# A crystal with the wanted surface energy among films that contain antimony

This entry follows a search through 12 films that contain antimony for a surface energy of 0.58 J/m², within 0.02 J/m². Each candidate is calculated in turn with PET-OMat-S+D3(BJ), using UPET 0.3.1. Earlier calculations give the mean nearest-neighbour distance of each candidate, listed below.

```
candidate        crystal structure    film  mean nearest-neighbour distance (Å)
Al2In3SbP4(010)                 Cm   6.2 Å                               2.4597
GaSb(10-10)               wurtzite  15.2 Å                               2.6399
InAlSb2(11-20)                 R3m   9.0 Å                               2.7108
NaSbTe2(11-20)                R-3m   4.4 Å                               2.8667
LaZnSbO(100)                P4/nmm   8.4 Å                               2.4636
TaNbSb2(010)                  Imm2   7.5 Å                               2.7710
InSb(11-20)               wurtzite   6.9 Å                               2.8436
Ga3SbAs2(100)                I-4m2   8.4 Å                               2.4948
Al6SbAs5(10-10)               P31m  18.3 Å                               2.4607
GaInSbAs(11-20)                R3m   8.6 Å                               2.5557
Al4GaSb4As(010)                 Cm   8.7 Å                               2.5787
Ga3Sb2As(100)                I-4m2   8.4 Å                               2.5637
```

Among films that contain antimony, a larger mean nearest-neighbour distance has mostly gone with a lower surface energy in earlier results, and the search uses that as a guide.

A first calculation for Ga3Sb2As(100) gives a surface energy of 0.68 J/m².

The result is above the target, so the next candidate should have a larger mean nearest-neighbour distance. GaSb(10-10), with 2.6399 Å, comes out at 0.59 J/m².

That fits, so the search stops with this crystal.